**NbMoN2 (Pmm2): tuning the density of states near the Fermi level through the share of N replaced by C**

The task is to find the share of N replaced by C that brings the density of states near the Fermi level of NbMoN2 (Pmm2) to 0.334 states/eV per atom, within 0.007 states/eV per atom. Each run is a calculation with PW91 in SIESTA. The structures used here come from an earlier relaxation with r2SCAN. Only the settings 0, 6.25, 12.5 and 25 % can be computed. Values between them are not available.

A first calculation at 25 % yields 0.254 states/eV per atom.

The value from the first run is too low. That run used the outermost setting, so nothing lies further in that direction. We therefore turn to 12.5 %, and obtain 0.330 states/eV per atom.

That value falls within the tolerance, and the search stops here.